The aim here is to find the biaxial strain in its plane for which ZnCdCl4 (single layer) has a maximum zone-centre phonon frequency without LO shift of 237.07 cm⁻¹, to within 1.00 cm⁻¹. Calculations were carried out with GPAW 26.7.0 at the PBE level. Runs are available at 0, +1.2, +2.4 and +3.6 % and at no other settings.

Starting at 0 %, we obtain 243.39 cm⁻¹. Since the first run was made at an extreme setting and the value obtained was too high, the remaining settings all lie on one side. Of these, +1.2 % is the next, and it gives 236.85 cm⁻¹. With the target of 237.07 cm⁻¹ now matched within the tolerance, the search ends after two runs. Exactly 237.07 cm⁻¹ would be expected near +1.16 %, as estimated by interpolation between the runs.